This memo describes a search for the biaxial strain in the (11-20) plane at which Al2Ga3InAs6 (P3m1) has a strain normal to the plane of -0.645 %, with a tolerance of 0.070 %. The calculations use PET-OMAD-S in UPET. Calculations are available only at the following settings: -1, -0.5, +0.5 and +1 %.

The search begins at +0.5 %, which gives -0.335 %.

At this stage the result is too high. It is known that a crystal that is stretched in a plane usually gets thinner across it. The search therefore moves to +1 %, where the value is -0.646 %.

This meets the tolerance, and the search is complete after two runs.

For reference, interpolation between the runs gives about +0.998 % as the setting for exactly -0.645 %.